Which of the 9 crystals of space group R3m reaches a degree of spin polarisation near the Fermi level of 95.8 %, within 3.0 %? To answer this, LDA calculations in CP2K are run for one candidate at a time. Relaxation of the crystal structures had been done beforehand with PBEsol. For every candidate, the known mean atomic mass is given in the following table.

```json
[
  {"candidate": "BiFeO3", "mean atomic mass (u)": 62.56},
  {"candidate": "MnFeSeS", "mean atomic mass (u)": 55.45},
  {"candidate": "CrCuS2", "mean atomic mass (u)": 44.92},
  {"candidate": "CdFeSO", "mean atomic mass (u)": 54.08},
  {"candidate": "MnFeSO", "mean atomic mass (u)": 39.71},
  {"candidate": "Co3Sn2SeS", "mean atomic mass (u)": 75.04},
  {"candidate": "KTiSe2", "mean atomic mass (u)": 61.23},
  {"candidate": "KTiPBr", "mean atomic mass (u)": 49.46},
  {"candidate": "NaVS2", "mean atomic mass (u)": 34.51}
]
```

Among crystals of space group R3m, a higher mean atomic mass has mostly gone with a lower degree of spin polarisation near the Fermi level in earlier results. The choice of candidates follows this trend.

Starting with MnFeSeS, the calculation gives 41.4 %. With the result too low, MnFeSO is chosen for its lower mean atomic mass of 39.71 u. It yields 25.9 %. The result for MnFeSO moved away from the target, against the rule of thumb, so the mean atomic mass is not all that counts. The search continues. Since the result is below the target, the next candidate has a lower mean atomic mass. The choice is NaVS2 (34.51 u), which gives 97.9 %. Here the search stops, since this crystal meets the target within the tolerance.